Using the unnamed code and PBEsol, we sought the share of O replaced by N at which the lattice parameter a of HfTi3O8 (Cm) comes to 12.60 Å, with a tolerance of 0.01 Å. No setting other than 0, 4.17, 6.25 and 12.5 % can be run.

A first calculation at 0 % yields 12.49 Å. With the first run at an extreme setting and its value too low, the search can only continue to one side. 4.17 % gives 12.56 Å.

A linear estimate from the last two runs puts the target at about 6.6 %, so we run the closest setting, 6.25 %, and get 12.60 Å. The result is within tolerance, which ends the search after three runs.